Target: a density of 9.3 g/cm³ within 0.3 g/cm³, among 9 crystals of space group I4/mmm. Each candidate was calculated individually with r2SCAN using the unnamed code. For all candidates, the mean atomic mass is already known and is given in the following table.

```
candidate,mean atomic mass (u)
Ti2MoN3,39
NbSi2,50
LaNi2Si2,62
FeNi4Pt3,109
Hf6Ta,179
NbPd7,105
CaC2,21
HfTi2N3,53
NbNi3,67
```

Within crystals of space group I4/mmm, earlier results link a higher mean atomic mass to a higher density in most cases. The candidates were chosen on this basis.

Starting with NbPd7, the density comes out as 11.5 g/cm³. To lower the result, a candidate with a lower mean atomic mass was selected: NbNi3, with 67 u. It gives 9.3 g/cm³. With this result within the tolerance, the search is complete. It required two runs.